At which pressure does the minimum direct gap of LiBS2 (R3m) reach 1.43 eV, within 0.02 eV? We answer this with PW91 calculations in VASP. We can run calculations only at 0, 2, 4, 6 and 8 GPa.

A first run at 0 GPa returns 1.14 eV.

Because the first run already sits at an extreme setting and its value is too low, the search can only move in one direction. The next run takes 2 GPa and yields 1.24 eV.

A linear estimate from the last two runs puts the target near 5.8 GPa. We run at 6 GPa, the closest available setting, and obtain 1.42 eV.

With the result inside the tolerance around the target of 1.43 eV, the search finishes after three runs.